Calculations with LDA in PySCF 2.15.1 are used to find at which number of layers the minimum direct gap of HfSeS (P3m1) comes to 1.42 eV, within 0.01 eV. Structural relaxation preceded these calculations and was done with PBE+D3(BJ). Runs could be performed at 1, 2, 3 and 5 layers and at no other settings.

The first run, at 2 layers, gives 1.60 eV. A second run at 3 layers is needed, because the value is too high and one run does not reveal which way to move. It gives 1.54 eV.

The direction was right, the distance not. At 5 layers, further along, the value is 1.41 eV. Since this is within the tolerance of the target value, the search was complete after three runs.

The runs described above are collected in the table below, in the order in which they were carried out.

\begin{tabular}{lr}
\hline
layers & minimum direct gap (eV) \\
\hline
2 & 1.60 \\
3 & 1.54 \\
5 & 1.41 \\
\hline
\end{tabular}